At what share of Sb replaced by As does the Young's modulus of InSb (zinc blende) reach 58.5 GPa, within 1.0 GPa? Calculations with PET-OMat-S in UPET answer this. Calculations can be done for 0, 25, 50, 75 and 100 % and for no other setting.

At 0 %, the result is 42.9 GPa. The result is too low, and the first run sat at the edge of the range. So only one direction is left. Running 25 % gives 48.1 GPa. Assuming a straight line through the last two runs, the target falls at about 75 %. The nearest setting, 75 %, gives 59.0 GPa. Close enough to the target of 58.5 GPa. The search ends after three runs.